The task is to find, among 8 films that contain tin, one with a net spin moment per atom of 0.248 μB, within 0.030 μB. Candidates are calculated one by one with PBE in GPAW 26.7.0. The atomic positions and cells were relaxed with PBEsol before this step.

From earlier calculations, the density of states near the Fermi level is known for every candidate. It is listed below.

\begin{tabular}{lrrr}
\hline
candidate & crystal structure & film & DOS within 0.2 eV of the Fermi level (states/eV per atom) \\
\hline
MnAl2FeSn2(001) & P-4m2 & 17.9 Å & 0.630 \\
CrSn2(0001) & – & 10 Å, Cr at the surface & 0.795 \\
Mn3Sn(0001) & P6\_3/mmc & 6.4 Å & 1.202 \\
VGeSn(010) & Fdd2 & 11.2 Å & 0.892 \\
CrWSn4(0001) & – & 10 Å, W at the surface & 0.696 \\
CuSnO2(100) & I4mm & 7.7 Å & 0.482 \\
CrMoSn4(0001) & – & 10 Å, Mo at the surface & 0.752 \\
Fe2SnSb3(010) & – & 13 Å, Sn at the surface & 0.610 \\
\hline
\end{tabular}

Among films that contain tin, earlier results link the two properties. When the density of states near the Fermi level is higher, the net spin moment per atom is mostly larger. The choice follows this. The first candidate is CuSnO2(100). Its net spin moment per atom comes out at 0.077 μB. Too low. Next comes a crystal with a higher density of states near the Fermi level, Fe2SnSb3(010) (0.610 states/eV per atom). Result: 0.251 μB. The tolerance is met, so this is the crystal we wanted.